Task: search 14 crystals that contain silver for a maximum zone-centre phonon frequency without LO shift of 394.0 cm⁻¹ within 10.0 cm⁻¹, running SevenNet-0 in SevenNet 0.13.0 for one candidate at a time. From earlier calculations, the candidates have the following values of volume per atom.

| candidate | structure | volume per atom (Å³) |
|---|---|---|
| NiAgF4 | Cmmm | 13.6 |
| TaNbAg2O6 | R-3 | 12.6 |
| Ag6BrClO2 | P4/mmm | 18.1 |
| Cs2InAgBr6 | Fm-3m | 35.4 |
| LiAgF2 | P4/mmm | 13.7 |
| Ag2AuSn | P3m1 | 20.3 |
| NiCu2Ag | Cm | 13.1 |
| AgRh2Ru | P3m1 | 15.1 |
| ScAgS2 | P3m1 | 21.1 |
| Ag3Hg3P2 | Pmmm | 26.7 |
| InNiCuAg | Pmmm | 15.3 |
| Zn2Ag | I4/mcm | 17.3 |
| BaAg2Se2 | I4/mmm | 25.4 |
| Li2AgF4 | Cmmm | 12.9 |

Earlier results for crystals that contain silver show that a larger volume per atom mostly goes with a lower maximum zone-centre phonon frequency without LO shift. This guides the choice. We start with NiAgF4: 379.3 cm⁻¹. Too low, so the next pick has a smaller volume per atom: NiCu2Ag, 13.1 Å³, giving 241.4 cm⁻¹. With NiCu2Ag, the result departs from the target despite the rule of thumb. Volume per atom is therefore not everything, and we proceed. To bring the value up, we choose a smaller volume per atom. TaNbAg2O6 has 12.6 Å³ and gives 891.8 cm⁻¹. The result is above the target, so we move to a larger volume per atom and take Li2AgF4, at 12.9 Å³. Result: 399.5 cm⁻¹. The search ends here: this crystal is the one sought, after four runs.